# Controlling the volume per atom of GaP (zinc blende) through the biaxial strain in the (111) plane

A search was made for the biaxial strain in the (111) plane at which the volume per atom of GaP (zinc blende) equals 20.60 Å³ to within 0.05 Å³, using MS2 as implemented in GPAW 26.7.0. Only the settings -0.8, 0, +0.8 and +1.6 % can be examined, as the runs are restricted to these values.

At +0.8 %, the initial run yields 20.96 Å³. It is known that stretching a crystal usually gives it more volume. As the result so far was too high, the search continued with -0.8 %, yielding 20.46 Å³. According to a linear estimate from the last two runs, the target lies near -0.35 %. At 0 %, the nearest setting available, the calculation yields 20.71 Å³. Although the target of 20.60 Å³ lies between the values obtained at the neighbouring settings -0.8 % and 0 %, neither value is within the tolerance, so the search found no setting. The nearest result, 20.71 Å³, belongs to 0 %, and interpolating along a straight line gives about -0.35 % as the point where the target would be reached.